### Among crystals that contain arsenic, one with the right mean nearest-neighbour distance

The search covers 11 crystals that contain arsenic, looking for one with a mean nearest-neighbour distance of 2.596 Å, within 0.010 Å. Each candidate is calculated separately with PBE in VASP 6.6.1.

What is known in advance is the mean atomic mass of each candidate, given in the following table.

```
candidate     structure  mean atomic mass (u)
Al3Ga2Sb2As3         Cm                  68.9
Al5As2P2N           R3m                  36.1
KIn2AsC            P4mm                  71.1
SbAs3              R-3m                  86.6
In2B2AsN3          Pmm2                  46.0
Na2FeCoAs2        P-4m2                  51.8
In5BSbAs4P           Pm                  86.4
Al3As2P          Cmc2_1                  43.6
NiAgAsI             R3m                  92.1
Ga7Sb4As3           R3m                  85.7
Al2Ga3As3P2         R3m                  55.0
```

Within crystals that contain arsenic, earlier results link a higher mean atomic mass to a larger mean nearest-neighbour distance in most cases. That link steers the choice.

The first candidate is Al3As2P, with a mean nearest-neighbour distance of 2.417 Å. That is too low, so the next candidate should have a higher mean atomic mass: Al3Ga2Sb2As3, at 68.9 u. It gives 2.521 Å. A straight-line estimate from the last two runs calls for a mean atomic mass of around 87.1 u. Next comes SbAs3, the nearest remaining candidate at 86.6 u, which gives 2.599 Å. This crystal meets the target, and the search stops here.